Which of 11 crystals of four elements has a density of 6.8 g/cm³, within 0.3 g/cm³? The density is calculated with PBEsol in Quantum ESPRESSO 7.5, one candidate at a time. The candidates are listed with their known mean atomic masses:

| candidate | structure | mean atomic mass (u) |
|---|---|---|
| LiScNbS4 | P2/m | 39.0 |
| Mg2CdHgTe4 | Cm | 109.0 |
| CaZrAu2S4 | Pc | 81.7 |
| Ti2VSi4Ge2 | C222 | 44.9 |
| Al5SbAs2P2 | I-4m2 | 46.8 |
| CsTlOs4O12 | I-4m2 | 71.7 |
| TaNbW2Mo2 | Amm2 | 138.9 |
| NiAgAsCl | R3m | 69.2 |
| GeSn4Te4Se | R3m | 113.7 |
| AuHgPbP2 | Cm | 133.3 |
| Ga2InB2N5 | I-4m2 | 34.6 |

In earlier results for crystals of four elements, the density is mostly higher where the mean atomic mass is higher. This was taken as a guide for the search among crystals of four elements.

1. First run, Al5SbAs2P2: density 3.4 g/cm³.
2. The value falls short of the target. A higher mean atomic mass is chosen, that of CaZrAu2S4 (81.7 u), giving 6.2 g/cm³.
3. Too low. Next is Mg2CdHgTe4, whose mean atomic mass is higher (109.0 u). Result: 5.3 g/cm³.
4. Departure from the rule of thumb at Mg2CdHgTe4: the result moved away from the target. More than the mean atomic mass is involved. The search is continued. Since the result is too low, AuHgPbP2 follows, its mean atomic mass being higher at 133.3 u. It gives 10.1 g/cm³.
5. A straight line through the last two results puts the target at a mean atomic mass of about 116.6 u. Of those left, GeSn4Te4Se comes nearest (113.7 u) and gives 6.5 g/cm³.

The crystal sought is therefore this one. No further candidates were examined.